Goal: find the share of Mo replaced by W at which MoSn2 (P6_222) has a formation energy of 0.0861 eV/atom within 0.0200 eV/atom, using PET-OMAD-S calculations in UPET 0.3.1. Sampling is restricted to 0, 33.3, 66.7 and 100 %, with nothing in between.

Starting at 33.3 % yields 0.2034 eV/atom. Since the value is too high and a single run cannot tell the direction, 100 % is tried next, giving 0.4132 eV/atom. That step went the wrong way, so 0 %, on the other side, is next. It gives 0.0998 eV/atom. This falls within the tolerance, so the search for 0.0861 eV/atom ends with three runs.